A target net spin moment per atom among crystals of space group P3m1

The task is to identify which of 11 crystals of space group P3m1 reaches a net spin moment per atom of 2.5 μB within 0.1 μB. Calculations with SCAN in VASP treat one candidate at a time. All calculations start from structures relaxed beforehand with PBE.

The density of states near the Fermi level of the candidates, as obtained in earlier calculations, is summarised in the following table.

```
candidate,DOS within 0.2 eV of the Fermi level (states/eV per atom)
Co2NCl,0.9
FeRhBiAs,0.7
TaCoMo,0.9
TaCrN2,0.4
MnFe2Co,1.0
NiAg2Pt,0.5
MnFe2Pt,0.9
YScTi2O6,0.4
FeNi,0.8
Fe2NiPt,0.9
NiCu2Pt,0.5
```

Earlier results for crystals of space group P3m1 show that those with a higher density of states near the Fermi level mostly have a larger net spin moment per atom. This guides the choice of candidates.

1. First, FeNi is calculated, giving a net spin moment per atom of 1.7 μB.
2. Because the result is too low, MnFe2Co is calculated next. Its density of states near the Fermi level of 1.0 states/eV per atom is higher, and it yields 2.5 μB.

This is the crystal that was looked for, and the search ends.